## Biaxial strain in the (001) plane as a control on the mean nearest-neighbour distance of Si3Ge3N8 (Imm2)

We sought the biaxial strain in the (001) plane at which the mean nearest-neighbour distance of Si3Ge3N8 (Imm2) reached 1.8627 Å to within 0.0006 Å, using PBEsol calculations in Quantum ESPRESSO. The search was limited to the settings for which runs were possible, namely 0, +1, +2 and +3 %.

Starting at 0 %, we obtained 1.8561 Å.
+1 % came next and gave 1.8629 Å. It was chosen because the value had been too low and stretching a crystal usually moves its atoms apart.
That result lay close enough to the target of 1.8627 Å, so no further runs were made.